# Biaxial strain in the (001) plane as a handle on the mean nearest-neighbour distance of NbWAsP3 (Cm)

At which biaxial strain in the (001) plane does the mean nearest-neighbour distance of NbWAsP3 (Cm) come to 2.496 Å, within 0.002 Å? Calculations with rev-vdW-DF2 in CP2K answer this. For this exercise, the available settings are limited to -1.2, 0, +1.2 and +2.4 %.

The search begins at 0 %, which gives 2.465 Å.

So far the result is too low, and it is known that stretching a crystal usually moves its atoms apart. The search therefore continues with +1.2 % and obtains 2.480 Å.

Drawing a straight line through the last two results gives an estimate of about +2.5 %. We run at +2.4 %, the nearest available setting, and get 2.495 Å.

Since this is within the tolerance, no further runs are needed. In total the search took three runs.